### Selecting from crystals that contain oxygen by minimum direct gap

The search covers 13 crystals that contain oxygen, and ends when a candidate with a minimum direct gap of 1.9 eV, within 0.1 eV, is found. Each PBE calculation is done in CP2K 2026.2.

The formation energy of each candidate, known from earlier calculations, is listed below.

| candidate | structure | formation energy (eV/atom) |
|---|---|---|
| TiSn3O8 | P2 | -1.805 |
| AlInO3 | R3 | -2.139 |
| Y2Si2O7 | P2_1/c | -3.262 |
| LaScO3 | I4/mcm | -3.447 |
| GeSnO4 | P2/c | -1.489 |
| ZnAl2O4 | R3m | -2.466 |
| Zn3CdO4 | Cm | -1.292 |
| LaSc2BiO6 | P3m1 | -2.675 |
| Bi2Te2O | P4/nmm | -0.465 |
| CaHf2PbO6 | Amm2 | -3.002 |
| LuNbPb2O6 | Fm-3m | -2.220 |
| Y2ZnO4 | R3m | -2.840 |
| SrZrHfPbO6 | R3m | -2.946 |

For crystals that contain oxygen, previous results suggest that the minimum direct gap is mostly smaller when the formation energy is higher, and the candidates are chosen with this in mind.

Starting with Y2ZnO4, the result is 2.3 eV.

Since this lies above the target, the next candidate is LaSc2BiO6, with a higher formation energy of -2.675 eV/atom. It gives 2.0 eV.

That matches the target of 1.9 eV, and the search stops after two runs.